### Finding the biaxial strain in the (0001) plane that gives TiFeO3 (R-3) a chosen mean nearest-neighbour distance

Using MACE-MPA-0 in MACE 0.3.16, we vary the biaxial strain in the (0001) plane for TiFeO3 (R-3) until its mean nearest-neighbour distance comes to 1.915 Å, within 0.002 Å. Only the settings -2.4, -1.2, 0, +1.2 and +2.4 % are available for runs.

At 0 %, the first result is 1.932 Å.

Our value is too high. It is known that stretching a crystal usually moves its atoms apart. Following that, we try -1.2 % and obtain 1.922 Å.

A straight line through the two latest results hits the target at about -2.0 %. The closest setting is -2.4 %, with a result of 1.914 Å.

The result lies within the tolerance, and the search is done after three runs.

All of the runs mentioned so far are collected below in the order they were made.

| strain (%) | mean nearest-neighbour distance (Å) |
|---|---|
| 0 | 1.932 |
| -1.2 | 1.922 |
| -2.4 | 1.914 |